### Point defects in crystals that contain antimony: picking a crystal with the desired change in volume per atom

The question is which of these 8 point defects in crystals that contain antimony has a change in volume per atom of -1.988 %, within 0.090 %. The change in volume per atom is calculated with r2SCAN in VASP, one candidate at a time.

For each candidate, the distance to the site's neighbours from earlier calculations is as follows.

```
candidate    crystal structure                                           defect  mean distance to neighbours (Å)
Al2GaSb3                  P3m1                       Si-doped, cell of 36 atoms                            2.654
In3SbAs2                 I-4m2                       Se-doped, cell of 30 atoms                            2.767
Al2GaIn2Sb5               Imm2                       Sn-doped, cell of 30 atoms                            2.870
Al5GaSb6                  P3m1                       Si-doped, cell of 36 atoms                            2.664
Al3InSb3As                 R3m                                         8.33% Se                            2.698
Al3SbAs2                  P3m1                        P-doped, cell of 24 atoms                            2.395
Al4GaSb2As3                R3m                       Si-doped, cell of 30 atoms                            2.416
In4Sb2AsP                   Cm  12.5% Si, +3% biaxial strain in the (001) plane                            2.602
```

Among point defects in crystals that contain antimony, a larger distance to the site's neighbours has mostly gone with a larger change in volume per atom in earlier results, so the next candidate is chosen accordingly. For Si-doped Al5GaSb6, the first candidate, the result is 0.195 %. The result is above the target, so I moved to a crystal with a smaller distance to the site's neighbours, namely Si-doped Al4GaSb2As3 at 2.416 Å. It gives -1.967 %. That is within the tolerance, so this crystal is the one being looked for.